Tuning the mean nearest-neighbour distance of V6PN2 (P-31m) by means of the shear strain between [11-20] and [1-100]

The aim here is to find the shear strain between [11-20] and [1-100] at which V6PN2 (P-31m) has a mean nearest-neighbour distance of 2.006 Å, within 0.001 Å, using MACE-MPA-0 calculations in MACE. Only the settings 0, +2.25, +4.5 and +6.75 % are available for runs in this workflow.

We start at 0 %, which gives 2.014 Å. The first run used a setting at the end of the available range, and its result was too high. Only settings on one side therefore remain, and the next to try is +2.25 %, which gives 2.010 Å. Drawing a straight line through the two most recent points suggests about +4.5 %. The closest setting that can be used is +4.5 %, yielding 2.006 Å. With 2.006 Å at +4.5 %, the target of 2.006 Å is met and the search stops after three runs.